The Fermi velocity of MoP (WC type) is to be brought to 6.537 ×10⁵ m/s, within 0.020 ×10⁵ m/s, by choosing the pressure. The calculations use CP2K 2026.2 with PBE. Calculations can be done at 0, 2.5, 5 and 10 GPa and at no other setting.

Starting at 0 GPa, the result is 6.086 ×10⁵ m/s. A value that is too low at the outermost setting leaves a single direction open. The search therefore continues with 5 GPa and obtains 6.317 ×10⁵ m/s. A straight line through the last two runs reaches the target at about 9.8 GPa. The nearest setting available is 10 GPa, which gives 6.534 ×10⁵ m/s. This agrees with 6.537 ×10⁵ m/s to within the tolerance, and the search is complete.